This section identifies which of 13 crystals that contain silicon has an elastic constant C12 of 39.0 GPa, within 4.0 GPa. We calculated candidates one by one with PET-OMAD-S in UPET 0.3.1.

We list below the formation energy of each candidate. The values come from earlier calculations.

| candidate | structure | formation energy (eV/atom) |
|---|---|---|
| Si3Ge | P3m1 | 0.01 |
| NbMoSi | P-62m | -0.60 |
| Si2SnPbC2 | P3m1 | 0.45 |
| SiGe2Pb | R3m | 0.23 |
| HfSi4GeN8 | R3m | -0.94 |
| HfSiGe2 | P-4m2 | 0.35 |
| TiMoSiGe | P-6m2 | -0.37 |
| Ru4Si3C | R3 | -0.29 |
| Si5Ge3 | P-43m | 0.01 |
| Si2GeSn | P-4m2 | 0.10 |
| Si9Sn | I-4 | 0.04 |
| ZrSiS | P4/nmm | -1.35 |
| CdSiSbP | R3m | 0.22 |

We guided the choice by a trend seen in earlier results for crystals that contain silicon. Those with a higher formation energy mostly show a lower elastic constant C12. The first candidate is HfSi4GeN8. Its elastic constant C12 is 137.3 GPa. The result exceeds the target. SiGe2Pb, with its higher formation energy of 0.23 eV/atom, gives 39.8 GPa. The result is within the tolerance, so the search ends with this crystal after two runs.